Finding a target density among crystals that contain copper

This search looked among 10 crystals that contain copper for one with a density of 4.769 g/cm³, within 0.300 g/cm³. Candidates were calculated one after another using r2SCAN in VASP.

Each candidate's mean atomic mass was known beforehand, as listed here.

```json
[
  {"candidate": "TaCuS3 (Pnma)", "mean atomic mass (u)": 68.1},
  {"candidate": "Al10CuW (R-3)", "mean atomic mass (u)": 43.1},
  {"candidate": "Ti3Nb2Cu5 (P3m1)", "mean atomic mass (u)": 64.7},
  {"candidate": "TiCuRuW (P4mm)", "mean atomic mass (u)": 99.1},
  {"candidate": "Na2Cu2TeSe (P4mm)", "mean atomic mass (u)": 63.3},
  {"candidate": "CdCu2SnTeSe3 (Aem2)", "mean atomic mass (u)": 90.3},
  {"candidate": "NaCu4Se2S2 (P3m1)", "mean atomic mass (u)": 55.5},
  {"candidate": "NiCuAu2Sn2 (Immm)", "mean atomic mass (u)": 125.6},
  {"candidate": "CoCu2PbSe4 (I-42m)", "mean atomic mass (u)": 88.6},
  {"candidate": "CuS (zinc blende)", "mean atomic mass (u)": 47.8}
]
```

Among crystals that contain copper, a higher mean atomic mass mostly went with a higher density in earlier results, and the search made use of this.

TaCuS3 was taken as the first candidate. Its density was 5.673 g/cm³.

This was too high, so a crystal with a lower mean atomic mass came next: Na2Cu2TeSe, with a mean atomic mass of 63.3 u. It gave 5.093 g/cm³.

The value exceeded the target, so the search moved to a lower mean atomic mass, taking NaCu4Se2S2 (55.5 u). It gave 5.124 g/cm³.

NaCu4Se2S2 did not follow the rule of thumb, and its result lay further from the target. The mean atomic mass was thus not all that counted, and the search went on. To bring the value down, a lower mean atomic mass was needed. CuS, with a mean atomic mass of 47.8 u, came next and gave 4.610 g/cm³.

The value was within the tolerance, so this crystal was taken as the result of the search.